Adjusting the biaxial strain in the (0001) plane to reach a wanted maximum zone-centre phonon frequency without LO shift in ScInN2 (R-3m)

We want the biaxial strain in the (0001) plane at which ScInN2 (R-3m) has a maximum zone-centre phonon frequency without LO shift of 587.5 cm⁻¹. A deviation of up to 3.0 cm⁻¹ is acceptable. The calculations use PBEsol in VASP. The calculations are limited to the settings -2.4, -1.2, 0, +1.2 and +2.4 %.

We begin at -2.4 %. The result is 609.6 cm⁻¹. The first setting lies at the end of the range. Its value is too high. So the search continues on the one side that is left, with -1.2 %. This gives 595.0 cm⁻¹. The value moved toward the target without reaching it. So we go further, to 0 %. The result is 580.4 cm⁻¹. The settings -1.2 % and 0 % are neighbours. The target 587.5 cm⁻¹ lies between their results. Neither result is within the tolerance, however. The closer of the two is 0 %, with 580.4 cm⁻¹. A straight line between the two results reaches the target at about -0.6 %.